**Which crystal to pick among crystals that contain tin for a target minimum direct gap**

Using PBE in FLEUR MaX-R8.1, the minimum direct gap was calculated for one candidate at a time, to find which of 8 crystals that contain tin reaches 2.40 eV, within 0.08 eV. The crystal structures were relaxed beforehand with PBEsol, a different method from the one used for the values here. The candidates are listed below together with their mean atomic mass, which was already available.

```
candidate   structure  mean atomic mass (u)
Sr2SnO4        I4/mmm                 51.14
BaZr2SnO6      P4/mmm                 53.45
Si3SnO8          Cmmm                 27.58
HfSn3O8         P-42m                 55.22
Si7Ge8Sn        P-4m2                 56.02
Cs2SnCl6        Fm-3m                 66.36
ZrSnO3           P4mm                 51.59
Tl2SnAs2S6        P-3                 79.06
```

For crystals that contain tin, previous calculations suggest a simple rule: where the mean atomic mass is higher, the minimum direct gap is mostly smaller. The next candidate is picked accordingly. Starting with Si3SnO8, the calculated minimum direct gap is 3.37 eV. The result lies above the target. We therefore moved to a higher mean atomic mass and tried Sr2SnO4 (51.14 u), which gives 3.29 eV. That is too high, so a crystal with a higher mean atomic mass comes next: Cs2SnCl6, with a mean atomic mass of 66.36 u. It gives 2.67 eV. A straight-line estimate through the last two results lands at a mean atomic mass of about 72.99 u. Since Tl2SnAs2S6, at 79.06 u, is closest among the rest, it was run next and gave 1.20 eV. The search ends without a crystal to report. Its rule and the results so far say the mean atomic mass should lie between 66.36 u and 79.06 u, yet every candidate left untried falls outside that range. The nearest result was 2.67 eV, for Cs2SnCl6. The target had been 2.40 eV, and four runs were made in total.